The question is which pressure gives Zn2GeSnO6 (R3) a mean nearest-neighbour distance of 1.9293 Å, allowing a deviation of 0.0020 Å. I answer it with GPAW, at the PBE level. I can only run calculations at the following settings: 0, 4, 8, 12 and 16 GPa.

The first run, at 8 GPa, gives 1.9496 Å.

With the value too high at this point, I use the fact that pressure usually brings the atoms closer together. Accordingly I run 16 GPa next, which gives 1.9297 Å.

With this value inside the tolerance, the search is complete after two runs.